Which of the 10 crystals that contain strontium has a shear modulus of 16.3 GPa, within 1.0 GPa, is found by calculating candidates in turn with PET-OMAD-S in UPET. For each candidate, the mean nearest-neighbour distance is already available from previous calculations:

```
candidate            mean nearest-neighbour distance (Å)
Ba3SrTe4 (Pm-3m)                                   3.436
Sr2BrN (R-3m)                                      2.758
SrHCl (P4/nmm)                                     2.650
Sr2Zn5Pt5 (Amm2)                                   2.645
SrAu2Si2 (I4/mmm)                                  2.640
SrLa (P4/mmm)                                      3.737
Sr2Bi (I4/mmm)                                     3.408
SrMgTe4 (P2_1/c)                                   2.895
Cs2SrSnCl6 (P4/mmm)                                2.996
Sr3PbO (Pm-3m)                                     2.770
```

For crystals that contain strontium, earlier results indicate that the shear modulus is mostly lower where the mean nearest-neighbour distance is larger. The choice of candidates follows this trend.

First candidate: Sr2Zn5Pt5, with 41.0 GPa. Too high, so a larger mean nearest-neighbour distance is chosen: Sr2Bi, at 3.408 Å. Result: 19.9 GPa. A straight line through the last two results puts the target at a mean nearest-neighbour distance of about 3.538 Å. Of the remaining candidates, Ba3SrTe4 comes nearest (3.436 Å). It gives 16.9 GPa. This is the crystal that was looked for. The search took three runs.